## Selection of a crystal from point defects in crystals that contain titanium by its change in volume per atom

We search among 14 point defects in crystals that contain titanium for a crystal with a change in volume per atom of −1.0 %, within 0.2 %. We calculate the change in volume per atom for one candidate at a time with PBE+D3(BJ) in VASP 6.6.1.

The table below gives the distance to the site's neighbours of every candidate from earlier calculations.

\begin{tabular}{lrrr}
\hline
candidate & crystal structure & defect & mean distance to neighbours (Å) \\
\hline
TiMoTe2Se2 & P-6m2 & Sb-doped, −0.8\% biaxial strain in the (0001) plane, cell of 24 atoms & 2.7394 \\
Ti2TeSe2S & P-3m1 & 25\% P & 2.3844 \\
TiSnTeS3 & P3m1 & 16.7\% P, −0.5\% biaxial strain in the (0001) plane & 2.6550 \\
TiSn2Se4S2 & P3m1 & 12.5\% Nb & 2.4925 \\
HfTiSn2S8 & P3m1 & Ga-doped, cell of 36 atoms & 2.4679 \\
TiSnTe4 & P3m1 & Nb-doped, cell of 24 atoms & 2.8220 \\
HfTiSe3S & P3m1 & Sb-doped, cell of 24 atoms & 2.8104 \\
Zr2TiSe3S3 & P3m1 & Bi-doped, cell of 36 atoms & 2.7604 \\
TiNbSn2S8 & P3m1 & 12.5\% As & 2.6311 \\
TiMo3Te8 & Pm & 12.5\% Bi & 2.9025 \\
TiSnS4 & P-3m1 & Bi-doped, −1.2\% biaxial strain in the (0001) plane, cell of 24 atoms & 2.9886 \\
ZrHfTi2S8 & P2/m & 6.25\% As & 2.6505 \\
TiBr4 & C2/c & 12.5\% S & 2.1863 \\
TiPI & P3m1 & Si-doped, cell of 27 atoms & 2.5222 \\
\hline
\end{tabular}

In earlier results for point defects in crystals that contain titanium, crystals with a larger distance to the site's neighbours mostly show a larger change in volume per atom. The search relies on this trend.

The search begins with Sb-doped HfTiSe3S, which yields 0.3 %. The value exceeds the target. We therefore choose ZrHfTi2S8 with 6.25% As, whose distance to the site's neighbours is smaller at 2.6505 Å, and obtain −1.1 %. This makes it the crystal sought, and the search stops here.